I searched for the biaxial strain in the (001) plane at which the band gap of Zr3HfO8 (P-42m) comes to 4.26 eV, with a tolerance of 0.02 eV, running SCAN in VASP 6.6.1. The crystal structures come from a prior PBEsol relaxation. For this I'm restricted to runs at -1, 0, +1 and +2 %.

First I tried 0 %. That gives 4.67 eV. This is above the target, but one run isn't enough to know where to go, so the second run was at +1 %, giving 4.46 eV. Linearly, the last two runs point to about +2.0 %. I used +2 %, the nearest available setting, which comes out at 4.25 eV. Since this is within the tolerance, I ended the search here.